I went looking among 9 crystals that contain sulfur for one with a minimum direct gap of 3.8 eV (tolerance 0.2 eV), running the unnamed code with r2SCAN on one candidate after another. I already had the volume per atom of every candidate from previous calculations, listed below.

```json
[
  {"candidate": "CaSO4 (Cmcm)", "volume per atom (Å³)": 12.70},
  {"candidate": "CdSO4 (Cmcm)", "volume per atom (Å³)": 12.19},
  {"candidate": "Pb6Te3SeS2 (Pmmm)", "volume per atom (Å³)": 31.51},
  {"candidate": "SnS (Pnma)", "volume per atom (Å³)": 25.53},
  {"candidate": "LiNbS3 (R3c)", "volume per atom (Å³)": 19.53},
  {"candidate": "CdHgS2 (R3m)", "volume per atom (Å³)": 25.71},
  {"candidate": "MgS (NiAs type)", "volume per atom (Å³)": 17.69},
  {"candidate": "CdS (zinc blende)", "volume per atom (Å³)": 25.38},
  {"candidate": "SiS2 (I-42d)", "volume per atom (Å³)": 22.35}
]
```

For crystals that contain sulfur, previous results suggest that a larger volume per atom tends to mean a smaller minimum direct gap, and I picked candidates accordingly.

First up was CaSO4, at 7.4 eV.

The result exceeded the target, and a candidate with a larger volume per atom was chosen, SiS2 at 22.35 Å³. This gave 3.7 eV.

So this one fits, and I did not need to look further.